For 8 crystals of three elements, the Debye temperature is computed one by one with PET-OMat-S using UPET 0.3.1, until a value of 360 K within 5 K is found.

In the following table, the volume per atom known from earlier calculations is shown for each candidate.

| candidate | volume per atom (Å³) |
|---|---|
| GePb3C2 (P3m1) | 23.476 |
| ZrTi2N3 (C2/c) | 10.538 |
| MgMnS2 (P-4m2) | 22.508 |
| Ru2TeSe3 (P2_1) | 19.134 |
| HfTiSi (P-62m) | 17.278 |
| AlCuAg (P3m1) | 15.127 |
| ZnCo3F8 (P2/m) | 12.134 |
| Ta6CN2 (P-31c) | 13.617 |

Among crystals of three elements, those with a larger volume per atom have mostly been found to have a lower Debye temperature. The choice is guided accordingly.

1. The search is begun with ZnCo3F8, for which 408 K is obtained.
2. The value exceeds the target. Next, AlCuAg is chosen for its larger volume per atom (15.127 Å³), and 283 K is obtained.
3. By a straight line through the last two points, the target lies near a volume per atom of 13.283 Å³. Ta6CN2, with 13.617 Å³, comes closest and gives 401 K.

On the basis of the results obtained and the rule by which the search was guided, the wanted crystal is expected to have a volume per atom between 13.617 Å³ and 15.127 Å³. No untried candidate falls within this range, and the search is therefore closed without a match. The closest result, 401 K, was obtained for Ta6CN2.